Tuning the strain along [100] under uniaxial stress to reach a chosen volume per atom in Ca2Li2SbAs (Pmm2)

Which strain along [100] under uniaxial stress brings the volume per atom of Ca2Li2SbAs (Pmm2) to 23.60 Å³? We accept anything within 0.04 Å³. To find out, we run PBE in GPAW 26.7.0. The catch is that runs exist for -2.4, -1.2, 0, +1.2 and +2.4 % and for nothing in between.

First try: 0 %. That gives 23.94 Å³.

Right now we are too high. From physics, stretching a crystal usually gives it more volume. So the next run should use -2.4 %. That run gives 23.53 Å³.

Now the target is caught between -2.4 % and 0 %. We run at -1.2 %. The result is 23.72 Å³.

We have bracketed 23.60 Å³ between -2.4 % and -1.2 %. There is no setting between these two. Neither result is close enough. The best we have is -2.4 %, at 23.53 Å³. Interpolating linearly, the target would sit at about -2.0 %.